We want a crystal with a mean nearest-neighbour distance of 2.901 Å, give or take 0.030 Å, from a set of 11 crystals of space group Immm. Each candidate gets its own PBEsol calculation in GPAW.

The table below gives the mean atomic mass of each candidate, which is known beforehand.

| candidate | mean atomic mass (u) |
|---|---|
| Co2MoB4 | 36.7 |
| Zn3FeC4 | 37.5 |
| Co2PtGe6 | 83.2 |
| Zn2HgSe3 | 94.7 |
| HfMo2N3 | 68.7 |
| GaIn3Te3Se | 109.5 |
| Zr2Ti2NbN5 | 44.1 |
| NiCu2Ru2 | 77.6 |
| Ni3Pd2 | 77.8 |
| Ni2Cu3 | 61.6 |
| SiGeSn2O8 | 38.8 |

Earlier results for crystals of space group Immm show that those with a higher mean atomic mass mostly have a larger mean nearest-neighbour distance. We use this to choose the next candidate.

We start with Co2MoB4 and get 1.926 Å. That is too low, so next is a crystal with a higher mean atomic mass. This is GaIn3Te3Se, at 109.5 u, and it gives 2.910 Å. Found it after two runs. The search ends.